The aim here is to find the shear strain between [1-100] and [0001] that gives Ga3AsP2 (P3m1) a band gap of 1.96 eV, within 0.02 eV. I ran the calculations with HSE06@PBE in GPAW. I took the crystal structures as relaxed with PBEsol and did not relax them again. The available settings are 0, +1.8, +3.6 and +5.4 %. No runs are possible between or beyond these values.

I started at 0 %, which gave 2.04 eV. Starting from the extreme setting gave a result above the target, so there was only one direction left to go. I moved to +3.6 %, and the result was 1.81 eV.

The last two runs put the target at about +1.3 % on a straight line. At +1.8 %, the nearest available setting, I got 1.96 eV. Since this lies within the tolerance, no further runs were needed. The search took three runs in total.